Among 13 crystals of space group Pmm2, a crystal is sought whose density is 10.5 g/cm³, within 0.3 g/cm³. Each candidate is calculated in turn with PBE, using VASP 6.6.1. The following table lists the mean atomic mass of each candidate, which is already known.

| candidate | mean atomic mass (u) |
|---|---|
| Al3BAs2P2 | 37.94 |
| SrCaZr2O6 | 40.61 |
| Al4SbAs2P | 51.31 |
| W3SeO12 | 51.40 |
| K2TaNbO6 | 44.80 |
| ScTaPb2O6 | 73.63 |
| MgCuSeS | 49.72 |
| Hf2PdPtSiGe | 126.53 |
| In4SbP2N | 82.12 |
| GaAlN2 | 31.18 |
| MnFe6Co | 56.12 |
| HfTa3W2N6 | 97.76 |
| Fe3WMo2Ge2 | 86.07 |

Earlier results for crystals of space group Pmm2 show that those with a higher mean atomic mass mostly have a higher density. This guides the choice of candidates. For the first candidate, SrCaZr2O6, the density is found to be 4.6 g/cm³. This is too low, so a crystal with a higher mean atomic mass is taken next: Fe3WMo2Ge2, whose mean atomic mass is 86.07 u. It gives 10.3 g/cm³. With the target at 10.5 g/cm³, this result is close enough, and the search concludes with this crystal.